Screening of crystals that contain antimony for a given effective electron mass

We sought the crystal among 12 crystals that contain antimony whose effective electron mass is 0.447 mₑ, within 0.010 mₑ. The effective electron mass was calculated for one candidate at a time with r2SCAN in GPAW. For each candidate, the band gap has been calculated previously. The values are collected below.

| candidate | structure | band gap (eV) |
|---|---|---|
| KLi2Sb | Heusler | 1.9 |
| K2AgSbS4 | Fddd | 1.9 |
| Al2GaSb3 | Imm2 | 1.1 |
| AlIn2Sb2P | I-4m2 | 0.6 |
| ZnSiSbAs | I2_12_12_1 | 0.7 |
| CaSbAsO6 | P312 | 3.9 |
| Al3GaIn2SbAs5 | Cm | 1.0 |
| Al2B3Sb5 | C2 | 0.9 |
| Al5SbAs5P | Cm | 0.4 |
| Li6SbAs | P4/mmm | 1.2 |
| Na3Sb | P6_3/mmc | 1.0 |
| GaBSbAs | R3m | 0.9 |

Among crystals that contain antimony, a larger band gap mostly goes with a larger effective electron mass, according to earlier results. We use this to guide the search. GaBSbAs was calculated first and gave an effective electron mass of 0.298 mₑ. The last result fell short of the target. We therefore moved to a larger band gap and calculated KLi2Sb (1.9 eV), obtaining 0.450 mₑ. It is therefore the crystal that was looked for. The search required two runs.